Searching point defects in crystals that contain oxygen for a target change in volume per atom

The goal is a change in volume per atom of 3.42 %, within 0.50 %, found among 10 point defects in crystals that contain oxygen. The change in volume per atom of each candidate is calculated in turn with PBE in ABINIT 10.8.3. From earlier calculations, we already know the distance to the site's neighbours of every candidate. The table lists them.

\begin{tabular}{lrrr}
\hline
candidate & crystal structure & defect & mean distance to neighbours (Å) \\
\hline
HfO2 & P4\_2/nmc & 25\% N, +1\% biaxial strain in the (001) plane & 2.152 \\
SiO2 & C2 & 25\% Ga & 1.843 \\
LiTaO3 & R-3 & 25\% W & 2.001 \\
Li2NbBiO6 & R-3 & W-doped, cell of 40 atoms & 1.938 \\
ZnO & zinc blende & 25\% Cl & 2.505 \\
TiSiO4 & Pmn2\_1 & 12.5\% As & 2.523 \\
PbTiO3 & P4mm & 16.7\% N, +0.5\% biaxial strain in the (001) plane & 1.868 \\
Ta2O5 & Cmmm & 20\% N & 2.087 \\
MgZn3O4 & Pm & 12.5\% N & 1.978 \\
Al2O3 & R-3c & Zr-doped, cell of 40 atoms & 2.141 \\
\hline
\end{tabular}

In earlier results for point defects in crystals that contain oxygen, the change in volume per atom was mostly larger where the distance to the site's neighbours was larger. This helps decide which candidate to try. The first candidate is PbTiO3 with 16.7% N. Its change in volume per atom comes out at -2.25 %. The value falls short, so we pick Ta2O5 with 20% N, with a larger distance to the site's neighbours of 2.087 Å. Its result is 2.39 %. Drawing a straight line through the last two results, the target should lie near a distance to the site's neighbours of 2.136 Å. The closest remaining candidate is Zr-doped Al2O3 (2.141 Å), which gave 3.45 %. At 3.45 %, Zr-doped Al2O3 meets the target.